### Which of the crystals that contain tungsten has the wanted Debye temperature

Among 13 crystals that contain tungsten, which one reaches a Debye temperature of 303.22 K, to within 20.00 K? Candidates are calculated one by one with PBE in the unnamed code.

Here is the mean atomic mass of each candidate, known beforehand.

```
candidate         mean atomic mass (u)
NiPtW2 (Pmmm)                      155
WMo2O9 (Cmmm)                       43
CaWO4 (I4_1/amd)                    48
Cr7W6 (R-3m)                       113
WSi2 (I4/mmm)                       80
Ta5W2C7 (R-3m)                      97
WSi3C4 (P3m1)                       40
WTeO6 (P4mm)                        51
CrW2O9 (Cmmm)                       47
Nb2CrWN2 (P4mm)                     75
TiWC2 (P4/mmm)                      64
WGe2 (I4/mmm)                      110
HfTi5W2C8 (C2/m)                    55
```

Among crystals that contain tungsten, the mean atomic mass and the Debye temperature have mostly moved in opposite directions in earlier results: where the mean atomic mass is higher, the Debye temperature is usually lower. The search uses this as a guide. Nb2CrWN2 is calculated first and gives 579.07 K. The result is above the target. I turn to a crystal with a higher mean atomic mass, Cr7W6 (113 u), which gives 381.26 K. Since the value is too high, a higher mean atomic mass is needed. NiPtW2 has 155 u and gives 318.29 K. The search is complete after three runs, since this crystal is the one that was looked for.